The goal is a band gap of 7.982 eV for SiO2 (rutile), within 0.040 eV. We vary the pressure and calculate with HSE06@PBE in GPAW 26.7.0. Structural relaxation was done separately, with PBEsol. Calculations are available only at 0, 4, 8 and 16 GPa.

At 0 GPa, the result is 7.537 eV. The search began at an end of the available settings. That result falls short of the target. The next candidate is 4 GPa, on the only side left. It yields 7.763 eV.

A straight line through the last two points meets the target near 7.9 GPa. We take 8 GPa, the nearest setting, which gives 7.982 eV. This value is close enough to 7.982 eV. The search is complete after three runs.